### Tuning the transverse strain of TiIrO4 (Cmmm) by strain along [001] under uniaxial stress

Problem: find the strain along [001] under uniaxial stress at which the transverse strain of TiIrO4 (Cmmm) reaches 0.718 % within 0.070 %. The transverse strain is calculated with PBEsol in Quantum ESPRESSO. The set of permitted settings is restricted to -2, -1, +1 and +2 %.

A first calculation at −1 % returns 0.348 %.

The setting −2 % is chosen next, since the value so far is too low and a crystal that is stretched in one direction usually shrinks across it. The calculation at −2 % gives 0.706 %.

The result lies within the tolerance, so the search ends here.